Runs with EAM in LAMMPS search for the pressure that brings the lattice parameter a of Fe3Co2Cu7 (P-4m2) to 3.59 Å, within 0.01 Å. The available settings are 0, 4, 8 and 16 GPa, and nothing in between can be run.

The first run, at 0 GPa, gives 3.62 Å. So far the result is too high, and pressure usually shortens the lattice parameters. That points to 8 GPa, which gives 3.55 Å. By a linear estimate, the target lies near 3.4 GPa. The next run uses the nearest setting, 4 GPa, and returns 3.59 Å. That is within the tolerance of the target, so the search ends.

The table gives every run, in order of execution.

```
pressure (GPa)  a (Å)
0                3.62
8                3.55
4                3.59
```